# Matching a target ionisation energy within a set of films with (100) faces

Which of 12 films with (100) faces has an ionisation energy of 3.55 eV, within 0.20 eV? We calculate the ionisation energy with LAK in VASP, one candidate at a time. The atomic positions and cell shapes were relaxed with PBE first.

The table below lists the band gap for each candidate, taken from earlier calculations.

| candidate | crystal structure | film | band gap (eV) |
|---|---|---|---|
| Cd3TeSeS(100) | Imm2 | 8.9 Å | 1.6 |
| Al3PN2(100) | Imm2 | 10.0 Å | 2.4 |
| AlGa2As3(100) | I-4m2 | 4.1 Å | 2.0 |
| In5Sb3As2(100) | I-4m2 | 4.6 Å | 1.2 |
| GeO2(100) | rutile | 9.0 Å | 2.8 |
| BaSeO4(100) | Pnma | 13.7 Å | 4.2 |
| LaAlO3(100) | I4/mcm | 10.8 Å | 4.3 |
| BaS2(100) | Cmmm | 8.6 Å | 1.4 |
| ZnSnO3(100) | C2/m | 18.9 Å | 1.2 |
| SiO2(100) | Pna2_1 | 5.1 Å | 6.1 |
| Zr3Hf2O10(100) | – | 9 Å, Hf at the surface | 3.6 |
| LaSbSe2O(100) | P4/nmm | 8.1 Å | 1.1 |

We pick candidates with one trend in mind. In earlier results for films with (100) faces, a larger band gap mostly came with a higher ionisation energy.

First we calculate BaSeO4(100) and obtain 6.11 eV.

The value is too high, so we choose BaS2(100), which has a smaller band gap of 1.4 eV. The calculation gives 3.64 eV.

The result is within the tolerance, and this crystal is the one the search was after.